Among 11 crystals of four elements, which has a longitudinal speed of sound of 3.272 km/s, within 0.200 km/s? To find out, we calculated the longitudinal speed of sound of one candidate at a time with MACE-MPA-0+D3(BJ) in MACE 0.3.16. For each candidate, the mean nearest-neighbour distance is already known from earlier calculations, as listed below.

| candidate | structure | mean nearest-neighbour distance (Å) |
|---|---|---|
| HfZn2SnO6 | R3 | 1.9994 |
| Y2Sc3GaN6 | Cm | 2.2097 |
| Hf2TiVO8 | Cm | 1.9012 |
| Zn2GePb2O8 | C2/m | 1.9769 |
| ZnAl6SiN8 | Pm | 1.8467 |
| NaCaIn3P4 | P-43m | 2.6371 |
| Cs2Pb2Br5Cl | I4/mmm | 3.1665 |
| CdCu2GeTe4 | I-4 | 2.5971 |
| ZnCd2Te2S | P3m1 | 2.6387 |
| Ba2SrTi3O9 | Cm | 2.0598 |
| InCdSbS | R3m | 2.6203 |

In earlier results for crystals of four elements, the mean nearest-neighbour distance and the longitudinal speed of sound mostly move in opposite directions, so that a larger mean nearest-neighbour distance goes with a lower longitudinal speed of sound. We use this to pick candidates.

The search begins with Y2Sc3GaN6. Its longitudinal speed of sound is 7.646 km/s.

Too high a value calls for a larger mean nearest-neighbour distance. The next candidate is Cs2Pb2Br5Cl, at 3.1665 Å, and it gives 2.740 km/s.

The value lies below the target. A crystal with a smaller mean nearest-neighbour distance is therefore next: ZnCd2Te2S, whose mean nearest-neighbour distance is 2.6387 Å. It gives 3.183 km/s.

With this result, the crystal is identified after three runs.